**Tuning the lattice parameter c of Ni2CuSn (Amm2) through the pressure**

We want to find the pressure at which the lattice parameter c of Ni2CuSn (Amm2) reaches 9.3524 Å, within 0.0060 Å. To answer this, we run PBE calculations in the unnamed code. We are restricted here to a fixed set of settings, namely 0, 1.5, 3, 4.5 and 6 GPa.

A first run at 1.5 GPa gives a value of 9.3180 Å.

We know that pressure usually shortens the lattice parameters. With the current value too low, this points to 0 GPa as the next setting, and the run there gives 9.3504 Å. This value is close enough to the target, so the search is finished.